This section determines the pressure for which SrHfAl2O6 (P4/mmm) attains a density of 6.96 g/cm³, to within 0.02 g/cm³, using PET-OMAD-S calculations in UPET. It should be kept in mind that the runs are restricted to the settings 0, 5, 10 and 15 GPa.

The initial run is made at 10 GPa and gives 7.28 g/cm³.

So far the value is too high. Since pressure raises the density, the next setting should lie on the side that corrects this, and 0 GPa was chosen. It gave 6.96 g/cm³. This is within the tolerance, and the search ends here after two runs.